# Finding the biaxial strain in the (001) plane that gives Si6GeC3 (Cm) a chosen mean nearest-neighbour distance

The task here is to find the biaxial strain in the (001) plane that brings the mean nearest-neighbour distance of Si6GeC3 (Cm) to 1.8983 Å, with a tolerance of 0.0010 Å. The answer comes from calculations with PBEsol using VASP. Calculations are available only at the following settings: -1, 0, +1 and +2 %.

Our starting point is −1 %, which gives 1.8916 Å. The value so far is too low. Since stretching a crystal usually moves its atoms apart, the next setting should lie on the side this indicates, so we try +1 %. It gives 1.9051 Å. Taking the last two runs and joining them with a straight line, we expect the target at roughly 0.0 %. The closest available setting, 0 %, gives 1.8984 Å. With this, the target of 1.8983 Å is met within the tolerance, and the search is complete.